For Sr2ZrTiO6 (Fm-3m), we look for the biaxial strain in the (111) plane at which the in-plane stress comes to −5.823 GPa, allowing 0.600 GPa either way. We use PET-OMat-S+D3(BJ) in UPET 0.3.1 for each calculation. For this question, the runs are limited to -2, -1, +1 and +2 %. Other settings cannot be computed here.

We start at +1 % and get 3.003 GPa. The current result is too high. We can use what we know, namely that more stretching needs more tensile stress, to pick −2 % as the next setting. It gives −6.218 GPa. This falls within the tolerance, so the search is finished.